Among crystals that contain selenium, a crystal with the wanted minimum direct gap

We want to find which of 11 crystals that contain selenium has a minimum direct gap of 1.581 eV, within 0.070 eV. We calculate the minimum direct gap for one candidate at a time with LDA in FLEUR. The calculations use crystal structures that we relax beforehand with r2SCAN. We already know the mean atomic mass of all candidates, as the following table shows.

| candidate | structure | mean atomic mass (u) |
|---|---|---|
| Al2Ag2SeS3 | C2 | 55.6 |
| BeSe | zinc blende | 44.0 |
| TlAg3Se2 | C2/m | 114.3 |
| CaWSe4 | I4_1/a | 90.0 |
| ZnCdTeSe | Pmm2 | 96.1 |
| Pb2SeS | R-3m | 131.4 |
| Pb6Te5Se | P-3m1 | 163.3 |
| SrIn2Se4 | Cccm | 90.4 |
| Pb2SeS | P4/nmm | 131.4 |
| BaSe | rock salt | 108.2 |
| CdSe | zinc blende | 95.7 |

Earlier results for crystals that contain selenium show that those with a higher mean atomic mass mostly have a smaller minimum direct gap. I use this to guide the choice. The search opens with CaWSe4, which gives 0.464 eV. To raise the result, we look for a crystal with a lower mean atomic mass. Al2Ag2SeS3, at 55.6 u, gives 1.548 eV. The result falls within the tolerance, so this is the crystal the search is after.